Objective: the biaxial strain in the (001) plane at which Si2Ge3SnN8 (Pm) has an in-plane stress of -1.5 GPa, to within 0.3 GPa. Method: CHGNet 0.3.0 as implemented in the chgnet package. Calculations are available only at the following settings: -1.6, -0.8, +0.8 and +1.6 %.

The first run, at +1.6 %, gives 3.2 GPa.
The current value is too high. Since more stretching needs more tensile stress, the next run uses +0.8 % and gives 1.6 GPa.
Taking the last two results as linear gives about -0.75 % for the target. The nearest available setting is -0.8 %, with -1.7 GPa.
This meets the target of -1.5 GPa within tolerance, and the search stops.